The question here is the biaxial strain in the (11-20) plane at which Li2TaNbO6 (R3) attains a volume per atom of 10.178 Å³, within 0.020 Å³, and it is answered by calculations with PBEsol in VASP 6.6.1. Runs could be performed at -2.25, -1.5, -0.75 and 0 % and at no other settings.

Starting at -1.5 %, the value obtained is 10.295 Å³.

Here the value was too high, and stretching a crystal usually gives it more volume. The next setting chosen on that basis was -2.25 %, giving 10.184 Å³.

The result falls within the tolerance, which concluded the search.